We want to find the pressure at which the lattice parameter a of Cs2AgBiBr6 (Fm-3m) comes to 10.833 Å, to within 0.030 Å, and use PET-OMAD-S calculations in UPET for this purpose. Runs exist for 0, 1.5, 3 and 6 GPa and for no other settings, so the question has to be answered on this grid.

At 0 GPa, the starting point, the result is 11.187 Å. Our current result is too high. We know from physics that pressure usually shortens the lattice parameters. This points to 1.5 GPa as the next setting, and the calculation gives 11.000 Å. Drawing a straight line through the last two results, we expect the target near 2.8 GPa. We run the closest available setting, 3 GPa, and obtain 10.854 Å. The result therefore meets the target of 10.833 Å within the tolerance, and we end the search.